**Finding the biaxial strain in its plane that gives BiSbTeSe2 (single layer) a chosen ionisation energy**

Calculations with r2SCAN in the unnamed code are used to find out at which biaxial strain in its plane the ionisation energy of BiSbTeSe2 (single layer) equals 5.68 eV, within 0.01 eV. Only the following settings are available for runs: -2, -1, 0, +1 and +2 %.

The first run, at 0 %, gives 5.83 eV.

The first value lies above the target. To learn which way to move, we add a run at +2 %, giving 5.97 eV.

If the value changes linearly, the target lies at about -2.1 %. So we take -2 %, the nearest setting, and find 5.67 eV.

That is within the tolerance, and the search is complete.

The runs discussed so far are summarised below, in the sequence in which they were performed.

| strain (%) | ionisation energy (eV) |
|---|---|
| 0 | 5.83 |
| 2 | 5.97 |
| -2 | 5.67 |